Searching among crystals of two elements for a target Debye temperature

Which of 9 crystals of two elements has a Debye temperature of 396.43 K, within 10.00 K? The Debye temperature is calculated for one candidate at a time with r2SCAN in the unnamed code. The table below lists the mean nearest-neighbour distance of the candidates, as obtained in earlier calculations.

| candidate | structure | mean nearest-neighbour distance (Å) |
|---|---|---|
| LiPt8 | I4/mmm | 2.699 |
| Nb2Mo | P-3m1 | 2.775 |
| MoO3 | P6/mmm | 1.896 |
| ThPt | Cmcm | 3.006 |
| CuRu3 | P-6m2 | 2.608 |
| HfO2 | I4_1/amd | 2.059 |
| Si5Ge | C2/m | 2.364 |
| NbN | wurtzite | 1.973 |
| IrP3 | Im-3 | 2.268 |

For crystals of two elements, earlier results indicate that the Debye temperature is mostly lower when the mean nearest-neighbour distance is larger. The search makes use of this.

The first candidate is HfO2, with a Debye temperature of 339.29 K.

This is too low, so a crystal with a smaller mean nearest-neighbour distance comes next: MoO3, whose mean nearest-neighbour distance is 1.896 Å. It gives 707.72 K.

From the last two results, a linear estimate suggests a mean nearest-neighbour distance of about 2.034 Å. We therefore calculate NbN, whose mean nearest-neighbour distance of 1.973 Å is the closest left, and obtain 398.57 K.

This crystal matches the target of 396.43 K within the tolerance and is the one that was looked for.